This search looks for the biaxial strain in the (10-10) plane at which the volume per atom of ZrGe2SnO6 (R3m) hits 14.49 Å³ to within 0.03 Å³, using MACE-MPA-0 as implemented in MACE. Calculations can be done at -1, 0, +1 and +2 %, and at no other setting.

Starting point: 0 %, which gives 14.67 Å³. Our last value was too high, and since stretching a crystal usually gives it more volume, we know where to look next. The run at −1 % gives 14.50 Å³. The result lies within the tolerance, and we stop the search at this point.